Selecting among crystals of space group Cm by minimum direct gap

Which of 13 crystals of space group Cm has a minimum direct gap of 2.17 eV, within 0.08 eV? The candidates were calculated one at a time with PBEsol in Quantum ESPRESSO to answer this.

For each candidate, the formation energy is already known from previous calculations and is shown below.

```
candidate    formation energy (eV/atom)
Al3Ga2BN6                        −1.035
Zn2Cd3Se2S3                      −0.649
Al7AsP6                          −0.556
CdPbSe2                          −0.498
Al2Ga2InN5                       −0.811
Cs6ZnSnSe6                       −1.030
Sc3GaIn2N6                       −0.986
Al4InBN6                         −1.027
Sc2AlN3                          −1.679
Tl3AsSe2S                        −0.268
Al2Ga3Sb4As                      −0.151
Al3Ga2As2P3                      −0.452
MgVAsO6                          −1.998
```

The choice of candidates was guided by a trend seen earlier for crystals of space group Cm: where the formation energy is higher, the minimum direct gap is mostly smaller.

Al7AsP6 is taken first, and its minimum direct gap comes to 1.65 eV. The value is too low, which points to a crystal with a lower formation energy, and Sc3GaIn2N6, whose formation energy is −0.986 eV/atom, yields 1.66 eV. Since the result lies below the target, the next candidate has a lower formation energy. It is Cs6ZnSnSe6, at −1.030 eV/atom, and it gives 1.50 eV. Contrary to the rule of thumb, Cs6ZnSnSe6 takes the value further from the target, which shows that the formation energy does not decide everything, and the search continues. Being too low, the result leads to Sc2AlN3, a candidate with a lower formation energy of −1.679 eV/atom. Its calculation gives 2.16 eV. This is the crystal the search was looking for, so no further candidates were examined.